The aim is to find, among 12 crystals of four elements, a crystal whose effective hole mass is within 0.08 mₑ of 1.05 mₑ. Each candidate is calculated in turn with r2SCAN+rVV10 in the unnamed code. The minimum direct gap of each candidate, known from earlier calculations, is listed below.

| candidate | minimum direct gap (eV) |
|---|---|
| HfTi2GeO8 (Pmm2) | 2.814 |
| TaInSn2O6 (P4/mmm) | 2.079 |
| GaIn3Se3S (P3m1) | 0.903 |
| CaHfAl2O6 (P4/mmm) | 3.376 |
| Ba2SrTi3O9 (P-3m1) | 2.374 |
| GeSnPb2F8 (P4mm) | 3.870 |
| ZrTiCo2P2 (P-4m2) | 1.635 |
| Ga3SbAsP (Imm2) | 0.710 |
| La4TeSO4 (Cmmm) | 2.846 |
| MgZn5Te3Se3 (P3m1) | 1.159 |
| LaAl2GaO6 (R3) | 4.841 |
| As4Te4SeS (P2/m) | 0.739 |

The choice uses the trend found earlier for crystals of four elements: a larger minimum direct gap mostly comes with a larger effective hole mass.

The first candidate, GeSnPb2F8, gives 2.99 mₑ. The value exceeds the target, so GaIn3Se3S, with a smaller minimum direct gap of 0.903 eV, comes next and gives 0.26 mₑ. A straight line through the last two points gives a minimum direct gap of about 1.762 eV. We take ZrTiCo2P2, whose minimum direct gap of 1.635 eV is nearest among those left, and obtain 1.05 mₑ. The search therefore ends here, with this crystal as the one sought.